For AlGa5P6 (P3m1), which shear strain between [0001] and [1-100] gives a band gap of 0.9 eV, to within 0.1 eV? Calculations with PBEsol, run in VASP, will tell us. Calculations can only be run at the following settings: 0, +2.25, +4.5 and +6.75 %.

We start at +4.5 %, which gives 1.1 eV.

This lies above the target, and one point alone does not tell us which way to move. At +6.75 % we obtain 0.9 eV.

As this falls within the tolerance, we stop the search, having made two runs in total.